The aim is to find the pressure at which the band gap of YAlN2 (P3m1) reaches 1.874 eV, within 0.008 eV. Calculations with PBE in GPAW are used to answer this. Before these calculations, all structures had been relaxed using PBEsol. Runs can be carried out at 0, 1.5, 3 and 6 GPa, and at no other settings.

At 0 GPa, the initial calculation yields 1.810 eV. Because the opening run at the extreme end of the range already produced a value below the target, the search could move in one direction only. At 3 GPa the result was 1.857 eV. Further along in the same direction, at 6 GPa, the calculation gives 1.898 eV, as the previous step was too short. The target 1.874 eV falls between the results for 3 GPa and 6 GPa, which are adjacent settings. Both miss the tolerance. Closest: 3 GPa, at 1.857 eV. A straight line between the two results crosses the target near 4.2 GPa.